## AlP (zinc blende): adjusting share of P replaced by Br to reach a set maximum gap near the Fermi level

This search aimed to find the share of P replaced by Br that brings the maximum gap near the Fermi level of AlP (zinc blende) to 1.864 eV, within 0.010 eV. All runs used BEEF-vdW in VASP 6.6.1. Calculations could be set up at 0, 3.7, 6.25 and 12.5 % and at no other settings.

We started at 3.7 %, which gave 1.830 eV. The value was below the target. Since the direction was not yet known, we tried 12.5 % next and got 0.841 eV.

The last step went the wrong way, so the next run was at 0 %, on the other side. It gave 1.862 eV. This was within the tolerance, so the search ended after three runs.